At what biaxial strain in the (001) plane does ZnCoTe2 (P-4m2) have a band gap of 1.338 eV, within 0.003 eV? This is determined by calculation, using PBEsol+U in VASP 6.6.1. The geometries used here are those obtained from an earlier relaxation with PBEsol. The settings that can be calculated are -1.5, 0, +1.5 and +3 %. Values in between cannot be run.

The initial run was made at 0 % and gave 1.257 eV. Too low, and the direction is not yet known, so a second point was taken at +1.5 %, giving 1.340 eV.

This meets the target of 1.338 eV within tolerance. The search is complete after two runs. Interpolation between the runs suggests that 1.338 eV exactly corresponds to about +1.46 %.